The task is to find the biaxial strain in the (001) plane that brings the strain normal to the plane of Ti5NbN6 (C2/m) to -1.6 %, within 0.2 %. Each run uses PBEsol in the unnamed plane-wave code. Runs are possible at -3, -1.5, +1.5 and +3 % only.

The first run, at -1.5 %, gives 1.0 %. So far the result is too high, and a crystal that is stretched in a plane usually gets thinner across it. The next run therefore uses +1.5 % and yields -0.9 %. A linear estimate from the last two runs puts the target near +2.6 %. The run at +3 %, the closest setting available, gives -1.7 %. The search stops at +3 %, which gives -1.7 % and so meets the target. It needed three runs.